This memo records a search for the thickness of a film with (0001) faces at which MgGeO3 (R-3) reaches an electron affinity of 1.616 eV, give or take 0.030 eV. All runs use LDA in SIESTA. Structural relaxation was done separately, with PBEsol, before the calculations reported here. The settings open to me are 4.6, 9.2, 13.8 and 18.3 Å. Nothing in between can be run.

Starting point: 18.3 Å, with a result of 2.236 eV. The first run was at the end of the setting range, and its value was too high. With only one direction left, I moved to 13.8 Å, which gave 2.209 eV.

Closer, but still short of the target. Going further, to 4.6 Å, gives 1.633 eV. This is close enough to the target of 1.616 eV, and the search ends after three runs.